The task in this exercise is to find the biaxial strain in the (001) plane that brings the density of Pd (fcc) to 11.946 g/cm³, to within 0.008 g/cm³, using r2SCAN as implemented in the unnamed code. Calculations are available only at the following settings: -3, -2, -1 and 0 %.

We begin at 0 % and obtain 11.839 g/cm³. So far the result is too low. We know that stretching a crystal usually lowers its density. Following that, the next run uses -1 % and yields 11.893 g/cm³.

From a linear estimate based on the last two results, the target lies near -2.0 %. At -2 %, the closest setting, the result is 11.945 g/cm³. We have reached the target of 11.946 g/cm³ within the tolerance, so we stop.